### Target electron affinity: a search among films that contain gallium

Among 8 films that contain gallium, we look for one whose electron affinity lies within 0.02 eV of 4.27 eV. The calculations use the unnamed code at the r2SCAN+rVV10 level, one candidate at a time. These calculations start from structures that had already been relaxed with PBEsol.

Values of band gap from earlier calculations are available for all candidates:

```
candidate         crystal structure                    film  band gap (eV)
Ga5Sb3As2(100)                    –  8 Å, As at the surface          0.956
Ga5Sb3AsP(100)                    –   8 Å, P at the surface          1.016
Al3Ga2Sb5(100)                   C2                  14.6 Å          0.415
Al2GaSb3(11-20)                P3m1                  10.9 Å          0.682
AlGa4SbAs4(010)                  Cm                   4.1 Å          1.767
GaIn3AsN3(11-20)               P3m1                   7.1 Å          0.145
AlGaInSb2P(110)              C222_1                  17.2 Å          0.953
Ga5Sb3AsN(100)                    –   8 Å, N at the surface          0.982
```

The choice of candidate is guided by earlier results for films that contain gallium: in these, the band gap and electron affinity mostly move in opposite directions, so a larger band gap points to a smaller electron affinity.

The calculation for GaIn3AsN3(11-20), the first candidate, yields an electron affinity of 4.58 eV.

Too high. The next choice is Al2GaSb3(11-20), whose band gap of 0.682 eV is larger, and it yields 4.28 eV.

As this falls within the tolerance, the search ends with this crystal after two runs.